**Tuning the volume per atom of MgZn3S4 (P3m1) by biaxial strain in the (0001) plane**

This section determines the biaxial strain in the (0001) plane for which the volume per atom of MgZn3S4 (P3m1) is 20.48 Å³ within 0.04 Å³. All runs use MACE-MPA-0+D3(BJ) in MACE. Runs are available at 0, +1, +2 and +3 % and at no intermediate or further settings.

The first calculation is done at 0 % and gives 20.24 Å³.

The result so far is too low. Since stretching a crystal usually gives it more volume, the next run used +1 %, which gave 20.49 Å³. Since this is close enough to 20.48 Å³, the search is complete.